The aim here is to find the biaxial strain in the (110) plane that gives TlCuSe2 (I-42d) a volume per atom of 24.570 Å³ within 0.030 Å³. All calculations were done with PBEsol in VASP 6.6.1. Only -2.25, -1.5, -0.75 and 0 % can be used as settings.

Starting at −0.75 %, I obtain 24.971 Å³.

The value so far is too high. Since stretching a crystal usually gives it more volume, I moved to −1.5 %, which gave 24.772 Å³.

A straight line through the last two runs reaches the target at about −2.26 %. The nearest available setting is −2.25 %, which gives 24.570 Å³.

The value is within the tolerance, so the search was complete after three runs.